Searching crystals of two elements for a wanted minimum direct gap

This search covers 12 crystals of two elements. The goal is a minimum direct gap of 5.67 eV, within 0.10 eV. Candidates are calculated one at a time with vdW-DF2 in SIESTA 5.4.2. These calculations start from structures relaxed with PBEsol. For all candidates, the mean atomic mass is known in advance. It is listed below.

```
candidate	mean atomic mass (u)
SiO2 (rutile)	20
PbTe (rock salt)	167
SnC (P6_3mc)	65
Sn3N4 (Fd-3m)	59
SiGe (Imm2)	50
HfO2 (rutile)	70
SnO2 (P6_222)	50
SiC (P3m1)	20
HfC (P6_3mc)	95
GeO2 (P6_222)	35
GaP (zinc blende)	50
GaN (wurtzite)	42
```

For crystals of two elements, earlier results link two properties. A higher mean atomic mass mostly comes with a smaller minimum direct gap. We pick candidates with this in mind. The first candidate is Sn3N4. Its minimum direct gap comes out as 0.45 eV. Too low. We move to a lower mean atomic mass and choose SiO2 (20 u). The result is 5.63 eV. This is the crystal we were looking for. The search stops here.